Which of 11 crystals that contain indium has an effective electron mass of 0.433 mₑ, within 0.020 mₑ? The effective electron mass is calculated with SCAN in GPAW 26.7.0, one candidate at a time. Geometries come from a prior relaxation with PBEsol.

Earlier calculations provide the minimum direct gap listed below for each candidate.

| candidate | minimum direct gap (eV) |
|---|---|
| GaIn2As2P (Cm) | 0.4 |
| Y2InN3 (P-3m1) | 2.4 |
| Ga2In4As3P3 (Cm) | 0.6 |
| ScInN2 (P4/mmm) | 1.4 |
| KInSe2 (I4/mcm) | 2.3 |
| Ga3In5Se8 (C2) | 1.0 |
| Al2InAs2P (P3m1) | 1.4 |
| Sc2InN3 (P-3m1) | 2.6 |
| ScInN2 (Pm) | 2.0 |
| In2BP3 (I-4m2) | 0.6 |
| GaInCu2O4 (P-3m1) | 1.5 |

Within crystals that contain indium, earlier results show minimum direct gap and effective electron mass mostly rising together, a larger minimum direct gap with a larger effective electron mass. This guides the search.

ScInN2 (P4/mmm) is calculated first and gives 0.136 mₑ. The result lies below the target, so Sc2InN3 is tried next, as its minimum direct gap is larger (2.6 eV). It gives 0.544 mₑ. The last two results, joined by a straight line, suggest a minimum direct gap of about 2.3 eV. The nearest candidate still available is KInSe2 at 2.3 eV. It gives 0.252 mₑ. Drawing a straight line through the two most recent results points to a minimum direct gap of roughly 2.5 eV. Among the candidates left, Y2InN3 lies closest, at 2.4 eV, and its calculation returned 0.439 mₑ. Y2InN3 gives 0.439 mₑ, which meets the target. The search took four runs.